This section finds the strain along [100] under uniaxial stress that gives GaInTeSe (Fmmm) a density of 5.467 g/cm³, within 0.005 g/cm³. All runs used PBE as implemented in VASP 6.6.1. Only 0, +1.2, +2.4 and +3.6 % are available as settings for the runs.

A first calculation at 0 % yields 5.528 g/cm³. The current result is too high. Because stretching a crystal usually lowers its density, the search moved to +2.4 %, which gave 5.464 g/cm³. This is within the tolerance, and the search ends.